The question was what biaxial strain in the (0001) plane brings the density of Sc2Te2Se (R-3m) to 4.93 g/cm³, give or take 0.01 g/cm³. I searched for the answer with r2SCAN+rVV10 in VASP. Of all the settings, only 0, +0.8, +1.6 and +2.4 % are open to me for runs.

At 0 %, the first result was 5.10 g/cm³. The value so far was too high. Since stretching a crystal usually lowers its density, I knew which side to go to, and the next run at +1.6 % gave 4.99 g/cm³.

The last two runs, joined by a straight line, point to about +2.47 %. I went with +2.4 %, the closest I could do, which gave 4.93 g/cm³. That falls within the tolerance, so I did not need further runs. It took three runs in all.